At which pressure does the band gap of KHf2BiO6 (Pmm2) reach 3.475 eV, within 0.007 eV? I answer this with PBEsol calculations in GPAW 26.7.0. I can only run the calculations at 0, 2.5, 5, 7.5 and 10 GPa, so the answer must be picked from these settings.

At 0 GPa, the first result is 3.374 eV. Too low on the first run, at a setting that cannot be pushed further: so the remaining candidates all lie on one side. The next run uses 5 GPa and gives 3.478 eV. This is close enough. The answer is 5 GPa, with 3.478 eV.